This search looks for the biaxial strain in the (100) plane that gives Ni6Cu2AuSn3 (Immm) a density of 10.823 g/cm³, within 0.020 g/cm³. All runs use PBEsol in VASP. Runs can only be done at the following settings: -2, -1, 0, +1 and +2 %.

We start at 0 % and get 10.729 g/cm³. The value so far is too low. Since stretching a crystal usually lowers its density, the next setting to try is -1 %, and it gives 10.834 g/cm³. The target of 10.823 g/cm³ is met within the tolerance, and the search ends here. Interpolating between the runs, we would expect exactly 10.823 g/cm³ at about -0.90 %.